# Searching among crystals that contain zirconium for a chosen longitudinal speed of sound

We search 11 crystals that contain zirconium for one with a longitudinal speed of sound of 5.461 km/s, give or take 0.090 km/s, running MACE-MPA-0 in MACE 0.3.16 for one candidate at a time. Each candidate comes with a known mean atomic mass, as follows:

| candidate | mean atomic mass (u) |
|---|---|
| Zr2Hf4P5C (Cm) | 89 |
| ZrTi5N6 (C2/m) | 35 |
| ZrGeO4 (I-4m2) | 38 |
| Zr5Se3S (Cm) | 81 |
| ZrTaSi2 (R-3m) | 82 |
| ZrHfCrN3 (P3m1) | 61 |
| ZrNiF6 (Fm-3m) | 33 |
| Li2ZrSiO5 (P4/nmm) | 24 |
| Sr2ZrHfO6 (P4/mmm) | 54 |
| ZrTaAlC (P-6m2) | 78 |
| Mg2ZrHfO6 (P4/mmm) | 41 |

For crystals that contain zirconium, earlier results link a higher mean atomic mass to a lower longitudinal speed of sound in most cases. That guides which candidate comes next.

We start with ZrTi5N6 and get 8.784 km/s. Since the value is too high, we try Zr2Hf4P5C, which has a higher mean atomic mass (89 u). Result: 5.363 km/s. From the last two results, a straight line places the target at a mean atomic mass of about 87 u. ZrTaSi2, with 82 u, lies closest and yields 5.506 km/s. That settles it. This crystal is the one sought, found after three runs.